Among 8 crystals that contain calcium, I looked for one with an electronic permittivity of 4.01 within 0.07, calculating the electronic permittivity with PBE in ABINIT 10.8.3 for one candidate at a time.

Earlier calculations provide the band gap for each of the candidates. These values are collected in the table below.

| candidate | structure | band gap (eV) |
|---|---|---|
| CaHCl | P6_3/mmc | 3.70 |
| CaHBr | P6_3/mmc | 3.25 |
| Ca4TeS3 | Pm-3m | 2.08 |
| BaCaRe2H18 | P-3m1 | 3.57 |
| CaS | rock salt | 2.37 |
| CaHI | P6_3/mmc | 2.71 |
| CaF2 | fluorite | 7.19 |
| CaCN2 | R-3m | 3.59 |

Within crystals that contain calcium, earlier calculations show that the electronic permittivity mostly moves against the band gap, such that a larger band gap means a lower electronic permittivity. The search followed this trend.

1. My first calculation was for CaCN2, giving 3.36.
2. Since the result is below the target, the next candidate was CaHI, with a smaller band gap of 2.71 eV. This gave 5.05.
3. A straight line through the last two results puts the target at a band gap of about 3.25 eV. Of the remaining candidates, CaHBr comes closest, at 3.25 eV, and it gave 4.21.
4. A linear estimate from the last two results places the target near a band gap of 3.38 eV. The nearest remaining candidate is BaCaRe2H18, with 3.57 eV, which gave 4.04.

With this result inside the tolerance, I identified this crystal as the one sought.